# Which share of Pt replaced by Au yields the wanted lattice parameter c in VPt3 (I4/mmm)

At what share of Pt replaced by Au does the lattice parameter c of VPt3 (I4/mmm) reach 7.87 Å, within 0.01 Å? Calculations with CHGNet 0.3.0 in the chgnet package answer this. Only 0, 3.7, 6.67 and 16.67 % are open to calculation.

The first setting tried is 3.7 %. It yields 7.80 Å. The value is too low. One run cannot tell the direction. We try 0 % next and get 7.77 Å. Assuming a straight line through the last two runs, the target falls at about 12.3 %. The nearest setting, 16.67 %, gives 7.87 Å. That is within the tolerance, so no further run is needed. Total: three runs.

All runs described above appear below, in order.

```json
[
  {"share replaced (%)": 3.7, "c (Å)": 7.80},
  {"share replaced (%)": 0, "c (Å)": 7.77},
  {"share replaced (%)": 16.67, "c (Å)": 7.87}
]
```